**Sn4As3 (R-3m) and strain along [1-100] under uniaxial stress: a step-by-step search for a wanted density**

In this example we want to find the strain along [1-100] under uniaxial stress at which the density of Sn4As3 (R-3m) comes to 6.42 g/cm³, within 0.01 g/cm³. We answer this with calculations using PET-MAD-S 1.6 in UPET. Only 0, +1.2, +2.4 and +3.6 % are available as settings for the runs, and any answer must be chosen from among them.

We begin with a first run at 0 %, which gives 6.49 g/cm³.
Because the current value is too high, we need to push it the other way. Here a basic physical fact helps: stretching a crystal usually lowers its density. Following it, we choose +2.4 % and obtain 6.43 g/cm³.
The result lies within the tolerance, which means the search is finished. Reaching 6.42 g/cm³ took two runs.